One candidate at a time, calculations with G0W0+BSE in VASP determine the refractive index at 589 nm with excitons until one of 10 crystals of three elements gives 1.93 within 0.04. Before these calculations, a relaxation with HSE06 fixed the crystal structures. The following table lists the mean atomic mass of each candidate, which is already known.

\begin{tabular}{lrr}
\hline
candidate & structure & mean atomic mass (u) \\
\hline
Ca2ZrO4 & I4/mmm & 33.63 \\
YBiO3 & P-3m1 & 69.18 \\
SiGeO4 & F-43m & 27.45 \\
MgGeO3 & Cmcm & 28.99 \\
Rb2PtCl6 & Fm-3m & 64.30 \\
SiGeO4 & I-4 & 27.45 \\
NbBiO4 & P2/c & 60.98 \\
NaTaO3 & R3c & 50.39 \\
Ca2HfO4 & I4/mmm & 46.09 \\
SiGe5N8 & Pm & 35.95 \\
\hline
\end{tabular}

For crystals of three elements, earlier results link a higher mean atomic mass to a higher refractive index at 589 nm with excitons in most cases. The choice of the next candidate follows this trend.

NbBiO4 comes first and gives 2.63. Too high. A candidate with a lower mean atomic mass follows, namely Ca2ZrO4 at 33.63 u, and yields 2.01. The last two results, joined by a straight line, point to a mean atomic mass of about 30.10 u. MgGeO3 (28.99 u) lies nearest and gives 1.92. The crystal therefore fits the target, which ends the search.